Finding the biaxial strain in the (0001) plane at which ZnSnN2 (R3m) reaches a wanted volume per atom

This search targets a volume per atom of 13.56 Å³ (within 0.04 Å³) for ZnSnN2 (R3m), varying the biaxial strain in the (0001) plane. All runs use PBEsol in VASP 6.6.1. Runs can be performed at -2, -1, 0, +1 and +2 %, but not at any intermediate setting.

Starting at -1 %, we obtain 13.34 Å³. The value we have is too low, and stretching a crystal usually gives it more volume. This places the next run at 0 %, which returns 13.53 Å³. This is within the tolerance, so the search ends here after two runs.